## Biaxial strain in the (010) plane required for a target net spin moment per atom of Mn5FeSn2 (Amm2)

Calculations with PBE in VASP 6.6.1 determine the biaxial strain in the (010) plane at which the net spin moment per atom of Mn5FeSn2 (Amm2) comes to 1.289 μB, within 0.006 μB. The choice of setting is restricted to -2.4, -1.2, 0, +1.2 and +2.4 %.

The search begins at 0 %, giving 1.318 μB.

This is too high, and one run does not show which way to go, so a second run follows at −1.2 %. It gives 1.285 μB. This meets the target within the tolerance, and no further runs are needed.